The target was a minimum direct gap of 1.22 eV, within 0.01 eV, for CdS (wurtzite), to be reached by choosing the pressure. The calculations were done with PBE in VASP. No runs were possible at settings other than 0, 1, 2, 3 and 4 GPa.

The starting point was 4 GPa, where the value came out as 1.26 eV. The value from the first run, made at the edge of the available settings, was too high. This left settings on one side only. 2 GPa came next and gave 1.19 eV. A linear estimate from the last two runs put the target at about 2.9 GPa, so the next run was at 3 GPa, the closest setting available. It gave 1.22 eV. The result matched the target of 1.22 eV within the tolerance, and no further runs were made.